Calculations with PET-OMat-S, carried out in UPET, were used to determine the strain along [11-20] under uniaxial stress at which the uniaxial stress of Zn2Cd3S5 (R3m) equals -0.56 GPa within 0.10 GPa. Calculations are available only at the following settings: -2, -1, +1 and +2 %.

At -2 %, the initial calculation yields -1.22 GPa.

As more stretching needs more tensile stress, and the value obtained so far was too low, the search continued with -1 %. The result was -0.60 GPa. The search therefore ends, having required two runs in total.